The aim is to find the biaxial strain in the (0001) plane at which Al4As3P (R3m) has an in-plane stress of 3.6 GPa (tolerance 0.4 GPa). Calculations were run with PBEsol in VASP 6.6.1. The available settings are limited to -3, -1.5, +1.5 and +3 %.

The first run, at +3 %, gives 4.4 GPa.

The value so far is too high. Since more stretching needs more tensile stress, the next run used -1.5 %, which gave -2.7 GPa.

The target lies between the results at -1.5 % and +3 %, so +1.5 %, between the two, is tried next. It gives 2.3 GPa.

Between the neighbouring settings +1.5 % and +3 % the result passes through 3.6 GPa, but no available setting lands within the tolerance. The best is +3 %, which gave 4.4 GPa. By linear interpolation the target would be reached at about +2.4 %.

Each run mentioned above appears in the table that follows, listed in the order in which it was carried out.

```
strain (%),in-plane stress (GPa)
3,4.4
-1.5,-2.7
1.5,2.3
```